The question is at which number of layers the minimum direct gap of GaInSe2 (R3m) reaches 1.1 eV, within 0.1 eV. Calculations with PBE+D3(BJ) in GPAW 26.7.0 are used to answer it. The accessible settings are limited to 1, 2, 3 and 4 layers.

The first setting tried is 4 layers. It gives 0.7 eV. The first run used an extreme setting, and its value was too low. Only settings on one side therefore remain. The next run uses 2 layers. It gives 1.1 eV. This lies within the tolerance of the target, and the search ends.